This memo describes a search among 12 crystals that contain arsenic for a crystal whose mean nearest-neighbour distance is 1.97 Å, within 0.03 Å. Each candidate is calculated in turn with PBEsol in Quantum ESPRESSO.

For each candidate, the mean atomic mass is already known and is given in the following table.

```
candidate              mean atomic mass (u)
RbAsO2 (Pbcm)                            48
Al4AsN3 (R3m)                            28
TiRhAs (half-Heusler)                    75
Al2BAsP2 (Imm2)                          34
AlAs (zinc blende)                       51
In3BAs4 (R3m)                            82
Al3As2N (I-4m2)                          41
In2BAsN2 (Imm2)                          57
CaMgAsI (Pmm2)                           67
Li4NiPdAs4 (C2/m)                        49
Ag3AsO3 (R3c)                            64
In2SbAs (Cm)                            107
```

Since earlier results for crystals that contain arsenic mostly pair a higher mean atomic mass with a larger mean nearest-neighbour distance, the mean atomic mass of each candidate serves as a guide to its mean nearest-neighbour distance. First, Al3As2N is calculated, giving 2.21 Å. This is too high, so the next candidate has a lower mean atomic mass: Al4AsN3, whose mean atomic mass is 28 u. It gives 1.96 Å. With this result, the search for a crystal near 1.97 Å is complete.